One of 13 crystals that contain zirconium is wanted whose maximum zone-centre phonon frequency without LO shift is 655 cm⁻¹ within 10 cm⁻¹. The maximum zone-centre phonon frequency without LO shift comes from PET-OMat-S runs in UPET 0.3.1, one crystal per run.

For every candidate, the bulk modulus is already available from previous calculations and is listed below.

| candidate | structure | bulk modulus (GPa) |
|---|---|---|
| Zr2HfC | P6_3/mmc | 112 |
| ScZrInC | P-6m2 | 88 |
| ZrHf4TiSi2O16 | P-4m2 | 196 |
| ZrNbSi4 | F222 | 143 |
| Zr2Ti3N5 | Immm | 254 |
| ZrNbCN | I4_1md | 256 |
| CsZrCl3 | P6_3/mmc | 16 |
| ZrTa3C4 | Pmmm | 287 |
| ZrHfMoN3 | P-3m1 | 257 |
| Zr2HfCrN4 | C2/m | 242 |
| ZrHf2VN4 | Cmmm | 249 |
| ZrV2CN2 | Imm2 | 251 |
| Zr2Nb3C2N3 | R3m | 254 |

The bulk modulus serves as a guide here, since earlier results for crystals that contain zirconium show that a higher bulk modulus mostly comes with a higher maximum zone-centre phonon frequency without LO shift.

1. The first candidate is ZrHf2VN4, with a maximum zone-centre phonon frequency without LO shift of 581 cm⁻¹.
2. Too low, so next comes a crystal with a higher bulk modulus: ZrTa3C4, at 287 GPa. It gives 655 cm⁻¹.

The crystal fits the target 655 cm⁻¹. The search is finished.